Among 9 crystals that contain scandium, the aim is to find a crystal with a transverse speed of sound of 2.68 km/s, within 0.10 km/s. Each candidate is calculated in turn, using vdW-DF-cx in SIESTA.

Each candidate's mean nearest-neighbour distance has been calculated before, and the table below summarizes these results.

```
candidate              mean nearest-neighbour distance (Å)
ScGa3 (Cu3Au type)                                   2.889
ScAl3 (Cu3Au type)                                   2.899
Sc2GaInSe6 (R3)                                      2.626
Sc2GaInS6 (R3)                                       2.489
Sc2AlInN4 (P4/mmm)                                   2.117
ScPdAs (half-Heusler)                                2.639
ScInN2 (R-3m)                                        2.274
Sc2AlGaN4 (P4/mmm)                                   2.145
ScIn3 (Cu3Au type)                                   3.168
```

Since, among crystals that contain scandium, the transverse speed of sound has mostly been lower where the mean nearest-neighbour distance is larger, the workflow takes this into account when choosing the next candidate. Starting the search, ScPdAs is calculated first and gives 2.43 km/s. This is too low, so the next candidate should have a smaller mean nearest-neighbour distance. The choice is Sc2GaInSe6, whose mean nearest-neighbour distance is 2.626 Å, and it gives 2.07 km/s. Contrary to the rule of thumb, Sc2GaInSe6 lands further from the target, so the mean nearest-neighbour distance cannot be the only factor. The search goes on. Since the result lies below the target, a crystal with a smaller mean nearest-neighbour distance is taken next: Sc2GaInS6, at 2.489 Å, which gives 2.70 km/s. This crystal is therefore the one the search was looking for, and the search ends after three runs.